Which of 13 crystals of the NiAs type has a mean nearest-neighbour distance of 2.8343 Å, within 0.0300 Å? To find out, we calculate the mean nearest-neighbour distance with WC in SIESTA 5.4.2, one candidate at a time.

What we already know is the mean atomic mass of each crystal:

| candidate | mean atomic mass (u) |
|---|---|
| BP | 20.9 |
| BaO | 76.7 |
| AuSn | 157.8 |
| SiC | 20.0 |
| SrO | 51.8 |
| NiTe | 93.1 |
| MnSe | 67.0 |
| TiAs | 61.4 |
| ZnSe | 72.2 |
| TiS | 40.0 |
| MoP | 63.5 |
| InBi | 161.9 |
| ZrSi | 59.7 |

The choice is guided by a pattern seen earlier in crystals of the NiAs type. Those whose mean atomic mass is higher mostly have a larger mean nearest-neighbour distance.

Our first calculation, for SiC, gives 2.0415 Å. That is too low, so the next pick has a higher mean atomic mass: AuSn, at 157.8 u. It gives 2.8400 Å. This crystal fits the target of 2.8343 Å, and the search ends here.